At which biaxial strain in the (110) plane does the mean nearest-neighbour distance of Mg2Si (antifluorite) reach 2.7141 Å, within 0.0010 Å? We answer this with calculations using PET-OMAD-S in UPET 0.3.1. Only the following settings can be used in a run: -1, -0.5, 0, +0.5 and +1 %.

Run 1 is at 0 % and gives 2.7376 Å. The next run uses -0.5 % and gives 2.7256 Å. This choice follows from two facts: the value so far is too high, and stretching a crystal usually moves its atoms apart. A straight line through the last two runs reaches the target at about -0.98 %. The nearest available setting is -1 %, and it gives 2.7135 Å. The value is close enough to the target of 2.7141 Å, so no further run is needed.